# Finding the biaxial strain in the (001) plane at which Al5NiAg2 (Pmm2) reached the volume per atom we wanted

We used VASP 6.6.1 with PBEsol to work out which biaxial strain in the (001) plane gave Al5NiAg2 (Pmm2) a volume per atom of 15.40 Å³, allowing 0.03 Å³ either way. Only the settings -2.4, -1.2, 0, +1.2 and +2.4 % are admissible for the calculations.

To begin with we ran at 0 %, and the result was 15.22 Å³. Since stretching a crystal usually gives it more volume, and our value was too low, we went to +1.2 % next. It came out at 15.41 Å³. This was close enough to 15.40 Å³, so no further runs were needed. Interpolating between the runs, we found that exactly 15.40 Å³ would have been reached at about +1.14 %.